One of 13 crystals of three elements with a net spin moment per atom outside the frozen 4f shells of 2.12 μB, within a tolerance of 0.09 μB, is sought. The candidates are calculated in turn with PBE+U, using VASP 6.6.1.

For each candidate, the volume per atom has already been calculated. The values are given below.

| candidate | volume per atom (Å³) |
|---|---|
| Er2CoO4 (Cmce) | 12.3 |
| SmEuCo10 (Pmmm) | 14.2 |
| TbVO3 (Pnma) | 11.7 |
| PrGd2Cu2 (R-3) | 25.5 |
| Gd2Tb2Ni3 (P-3) | 22.0 |
| SmNiO3 (Pnma) | 11.4 |
| TmVO3 (Pnma) | 11.4 |
| PrCoO3 (Pnma) | 12.0 |
| Tm2V2O7 (Fd-3m) | 11.5 |
| SmEuAl2 (Pbcm) | 26.1 |
| DyCo3O6 (Cmmm) | 11.2 |
| Ho2MnO4 (Cmce) | 13.7 |
| Ho2Cr2O7 (I4_1/a) | 11.4 |

The selection makes use of the observation, from earlier results for crystals of three elements, that a larger volume per atom is mostly accompanied by a larger net spin moment per atom outside the frozen 4f shells.

The search begins with Er2CoO4, and its net spin moment per atom outside the frozen 4f shells is found to be 0.00 μB.

This result is too low, so a crystal with a larger volume per atom is taken next: Gd2Tb2Ni3, with a volume per atom of 22.0 Å³. It gives 2.13 μB.

This crystal is therefore the one that was sought, and the search ends.